This section looks for the biaxial strain in the (0001) plane that brings the in-plane stress of Si3C (P3m1) to -0.971 GPa within 0.200 GPa. Each run is a Tersoff calculation in LAMMPS. Calculations are limited to this set: -1, -0.5, +0.5 and +1 %.

Our starting point is -1 %, with a result of -1.708 GPa. A value that is too low has to be corrected, and because more stretching needs more tensile stress, the correction means going to -0.5 %. That run gives -0.852 GPa. That falls within the tolerance, so the search is finished.